Which of 9 crystals that contain phosphorus has a mean nearest-neighbour distance of 1.69 Å, within 0.01 Å? To answer this, I calculated the mean nearest-neighbour distance of one candidate after another with PBE in GPAW 26.7.0. Each candidate's mean atomic mass is known in advance, as shown in the table below.

| candidate | structure | mean atomic mass (u) |
|---|---|---|
| Al2In2BP5 | Cm | 45 |
| Li2FeCoP2 | P-4m2 | 32 |
| Hf3P2Se2S | Amm2 | 98 |
| In3SbAsP | Pm | 95 |
| Al3As2P | Cmc2_1 | 44 |
| ZnGeP2 | Pna2_1 | 50 |
| AlGa5As5P | P3m1 | 65 |
| MgAgP | Pnma | 54 |
| V2AsPO8 | Amm2 | 28 |

I picked the next candidate using a trend seen in earlier results for crystals that contain phosphorus, where those with a higher mean atomic mass mostly also have a larger mean nearest-neighbour distance. The first candidate is Hf3P2Se2S, whose mean nearest-neighbour distance comes out as 2.59 Å. Since the result exceeds the target, the next candidate has a lower mean atomic mass. I took Li2FeCoP2 (32 u) and obtained 2.35 Å. Because this is too high, I picked V2AsPO8 next, with a lower mean atomic mass (28 u). The calculation yields 1.69 Å. This crystal is therefore the one I was looking for.